**Selecting from crystals that contain scandium by bulk modulus**

We search 13 crystals that contain scandium for one with a bulk modulus of 25.59 GPa to within 5.00 GPa. Candidates are calculated one after another using SevenNet-l3i5+D3(BJ) in SevenNet 0.13.0. As a starting point, the table below gives the volume per atom of each candidate, taken from earlier calculations.

| candidate | structure | volume per atom (Å³) |
|---|---|---|
| Sc5Al3N8 | R-3m | 10.050 |
| YSc5In2N8 | R3m | 12.019 |
| Sr2ScNbO6 | P4/mmm | 13.534 |
| ScGaCu2O4 | P-3m1 | 11.886 |
| ScIn3O6 | R3 | 12.704 |
| Sc4AlN5 | I4/mmm | 10.720 |
| ScTaO4 | Cmmm | 12.009 |
| ScTaPb2O6 | Amm2 | 13.851 |
| ScAlCu2O4 | C2/m | 11.345 |
| MgScGaO4 | R3m | 11.362 |
| Sc2Te3 | R-3m | 28.146 |
| ScVPb2O6 | Amm2 | 13.597 |
| Sc5GaN6 | P2/m | 10.994 |

For crystals that contain scandium, earlier results indicate that the bulk modulus is mostly lower when the volume per atom is larger. The search makes use of this.

The search begins with ScGaCu2O4. Its bulk modulus is 154.80 GPa. With the result above the target, we continue with Sc2Te3, whose volume per atom is larger at 28.146 Å³. It gives 28.45 GPa. The result for Sc2Te3, 28.45 GPa, is within the tolerance, which completes the search after two runs.